**Finding the share of Al replaced by Ga that gives Al3SbAs2 (Imm2) a chosen volume per atom**

For Al3SbAs2 (Imm2), which share of Al replaced by Ga gives a volume per atom of 25.76 Å³, to within 0.01 Å³? Calculations with PBE, run in CP2K, will tell us. Calculations are possible at 0, 16.7, 50, 83.3 and 100 %, but not at any setting in between.

At 100 %, the first calculation gives 26.03 Å³. At the extreme setting the value is too high. With no setting further out to try, the search has to continue on the opposite side, and 50 % is the next candidate. Its result is 25.86 Å³. A straight line through the last two runs reaches the target at about 21 %. The nearest available setting is 16.7 %, which gives 25.77 Å³. This is within the tolerance, so the search stops here.